At which biaxial strain in the (001) plane does the density of CoCuSi2 (Pmc2_1) reach 5.98 g/cm³, within 0.01 g/cm³? Calculations with PBEsol in the unnamed code answer this. Runs can only be done at -1, 0, +1 and +2 %. Nothing in between is available.

Starting at 0 %, the calculation returns 6.10 g/cm³. The value so far is too high. Since stretching a crystal usually lowers its density, the next run moves to +2 %, which gives 5.98 g/cm³. That is close enough to the target of 5.98 g/cm³, so the search stops here after two runs.